Al5GaAs3P3 (P3m1): setting the band gap by pressure

At which pressure does the band gap of Al5GaAs3P3 (P3m1) reach 1.663 eV, within 0.004 eV? We answer this with r2SCAN calculations in the unnamed code. Runs are restricted to 0, 1, 2 and 4 GPa, and no other settings can be requested.

A first run at 0 GPa yields 1.687 eV. 1 GPa is tried next and gives 1.665 eV. It was the only direction left, because the first run used an extreme setting and its value was too high. That is close enough to the target of 1.663 eV, and no further runs are needed.